Biaxial strain in the (001) plane required for a target minimum direct gap in SiGeSnN4 (Pm)

SiGeSnN4 (Pm): the biaxial strain in the (001) plane is sought at which the minimum direct gap equals 1.472 eV within 0.009 eV. Runs use PBE in GPAW 26.7.0. Runs are available only at -2, -1, 0, +1 and +2 %.

The first run, at 0 %, gives 1.526 eV. The result exceeds the target, but one point does not fix the direction. Second run at -2 %: 1.573 eV. The last two runs, joined by a straight line, put the target near +2.3 %. The run at +2 %, the closest setting available, gives 1.402 eV. The target lies between the results at 0 % and +2 %. Next run at +1 %, between the two: 1.472 eV. The target was 1.472 eV. This result is within tolerance, and the search stops here.